At which biaxial strain in the (0001) plane does the minimum direct gap of MgZnSn2O6 (R3) reach 1.65 eV, within 0.02 eV? We answer this with PBEsol calculations in VASP. We can run the calculation at 0, +1.2, +2.4 and +3.6 %, but not at any other setting.

The search begins at 0 %, which gives 2.03 eV. Run one was made at the edge of the available settings. Its value was too high, which leaves settings on one side only. Setting +2.4 % comes next and gives 1.80 eV.

From the last two runs, a linear estimate gives +4.0 %. At +3.6 %, the closest available setting, the result is 1.66 eV. This is within the tolerance, so the search stops here.